Among 10 crystals of three elements, a crystal with an effective hole mass of 0.683 mₑ, within 0.070 mₑ, was sought by calculating the effective hole mass of one candidate after another with revPBE in FLEUR. All calculations start from geometries that had been relaxed with PBE.

The minimum direct gap of each candidate is known from earlier calculations and is listed in the following table.

```
candidate  structure  minimum direct gap (eV)
LaNbO4         P-4m2                    2.112
YGaP2          P-4m2                    0.567
Na8SeS3        Pm-3m                    2.490
NaAu3Se2       P-3m1                    1.302
Li8SeS3        Pm-3m                    3.209
InAlN2          P3m1                    0.929
CaCdF4        P4/mmm                    4.448
Sc3InN4         C2/m                    1.474
CaZnO2         P-6m2                    1.211
Zn2TeSe         P3m1                    0.550
```

For crystals of three elements, earlier calculations indicate that the effective hole mass is mostly larger where the minimum direct gap is larger. The search made use of this.

For Na8SeS3, the first crystal calculated, the effective hole mass is 0.992 mₑ. The result lies above the target, and the search moves to a smaller minimum direct gap. For LaNbO4 (2.112 eV) the calculation yields 6.702 mₑ. Against the general tendency, LaNbO4 lies further from the target, indicating that other factors besides the minimum direct gap play a part. Since the value exceeds the target, the next candidate is Zn2TeSe, whose minimum direct gap is smaller at 0.550 eV. Its result is 0.221 mₑ. Drawing a straight line through the last two points suggests a minimum direct gap of roughly 0.661 eV, and YGaP2, at 0.567 eV, is the closest candidate left. Its value is 0.717 mₑ. Its result meets the target of 0.683 mₑ within the tolerance, which identifies it as the crystal sought.